At which strain along [010] under uniaxial stress does the minimum direct gap of Ba2TaBiO6 (C2/m) reach 2.26 eV, within 0.02 eV? Calculations with PBEsol in GPAW are used to find it. No settings other than -4.5, -3, -1.5 and 0 % can be run.

At 0 %, the result is 2.37 eV.

Because the first run sat at the edge of the range and its value was too high, the search can only move in one direction. -1.5 % is next and yields 2.27 eV. This is within the tolerance, and the search ends after two runs.